# A screen of crystals of space group P3m1 for a chosen minimum direct gap

We search 9 crystals of space group P3m1 for a minimum direct gap of 3.3 eV, within 0.1 eV, and calculate the minimum direct gap for one candidate at a time with WC in SIESTA. Each candidate comes with a known mean atomic mass, listed in the table below.

\begin{tabular}{lr}
\hline
candidate & mean atomic mass (u) \\
\hline
Ca3SiSe & 45 \\
LuCuS2 & 76 \\
Mg2ZnCdO4 & 36 \\
ScAlN2 & 25 \\
ZnPb3Se4 & 125 \\
Al2GaSb3 & 81 \\
Al2GaP3 & 36 \\
AlBN2 & 16 \\
Al2GaAs3 & 58 \\
\hline
\end{tabular}

For crystals of space group P3m1, earlier results link a higher mean atomic mass to a smaller minimum direct gap in most cases, and this guides the choice.

1. We start with Al2GaP3, whose minimum direct gap comes out at 2.0 eV.
2. The value falls short of the target. We therefore try AlBN2, which has a lower mean atomic mass of 16 u, and obtain 5.1 eV.
3. Drawing a straight line through the last two points, we find the target at a mean atomic mass of roughly 28 u. We choose ScAlN2, whose mean atomic mass of 25 u lies closest, and obtain 3.3 eV.

We reach the target with ScAlN2, which gives 3.3 eV, after three runs in total.